## Cr2As (P4/nmm): setting the shortest interatomic distance by changing the pressure

This search looks for the pressure at which the shortest interatomic distance of Cr2As (P4/nmm) comes to 2.408 Å, within 0.002 Å. Each run uses PBEsol in the unnamed plane-wave code. Only the values -2, -1, 0, 0.3, 0.7, 1.5, 3, 5, 7.5 and 10 GPa can be sampled in the calculations.

The search begins at 0 GPa, which gives 2.402 Å.
The value is too low at this point. We moved to −2 GPa, since pressure usually brings the atoms closer together. The new value is 2.413 Å.
A straight line through the last two runs reaches the target at about −1.09 GPa. The nearest available setting is −1 GPa, which gives 2.408 Å.
The value is within the tolerance. No further runs are needed. The search took three runs.